One candidate at a time, r2SCAN calculations in the unnamed code give the minimum direct gap of 14 crystals that contain sulfur, until one reaches 1.26 eV within 0.08 eV. For every candidate, the mean atomic mass is known in advance:

| candidate | mean atomic mass (u) |
|---|---|
| AgHgAsS3 (Cc) | 80 |
| AlAuS2 (I-42d) | 72 |
| Zn2SeS (Pmn2_1) | 60 |
| ZrTiS4 (Pmmn) | 45 |
| Zn3Hg2S5 (R3m) | 76 |
| GaAuSnS4 (I-4) | 73 |
| ZrS2 (Pca2_1) | 52 |
| Zn5TeSeS3 (R3m) | 63 |
| CaS2 (I4/mmm) | 35 |
| Mg4TeS3 (Pm) | 40 |
| Ge8Te4SeS3 (R-3m) | 79 |
| AlGaS3 (R-3) | 39 |
| SrZrAg2S4 (Cmm2) | 65 |
| KInS2 (I4/mcm) | 55 |

The choice of candidate follows a pattern seen earlier for crystals that contain sulfur. Where the mean atomic mass is higher, the minimum direct gap is mostly smaller.

1. The calculation for AlGaS3, the first candidate, gives 2.32 eV.
2. Since the value exceeds the target, Zn2SeS follows, with a higher mean atomic mass of 60 u. It yields 2.15 eV.
3. Too high. The next candidate should have a higher mean atomic mass, so we take Ge8Te4SeS3 (79 u). Its result is 0.24 eV.
4. A straight line through the last two results puts the target at a mean atomic mass of about 69 u. Of the remaining candidates, AlAuS2 comes nearest, with 72 u, and it gives 1.27 eV.

This result lies within the tolerance, which identifies the crystal being searched for.